This section looks for a crystal among 10 crystals that contain silicon whose minimum direct gap is 2.91 eV, within 0.20 eV. Candidates are calculated one after another with HSE06@PBE in GPAW. For the crystal structures, a prior relaxation with PBE was used.

For each candidate, the table gives the mean atomic mass, which is known beforehand.

| candidate | structure | mean atomic mass (u) |
|---|---|---|
| SiO2 | Pbcn | 20 |
| SiSn3O8 | P2/m | 43 |
| Ge2SiN4 | Imma | 33 |
| Li2CdSiO4 | C222_1 | 27 |
| Li6MoSiO8 | Pm | 18 |
| SiGeSn2O8 | R3m | 39 |
| HfSiO4 | F-43m | 45 |
| Si3GeSnPbN8 | Pm | 42 |
| K2Si2Sn2O7 | P-3m1 | 37 |
| MgSiSb2 | I-42d | 74 |

The choice of candidates follows a pattern seen in earlier results for crystals that contain silicon: a higher mean atomic mass mostly comes with a smaller minimum direct gap.

1. A first calculation for K2Si2Sn2O7 yields a minimum direct gap of 4.14 eV.
2. That is too high, so a crystal with a higher mean atomic mass comes next: SiSn3O8, with 43 u. It gives 2.85 eV.

With this result, the search has found its crystal.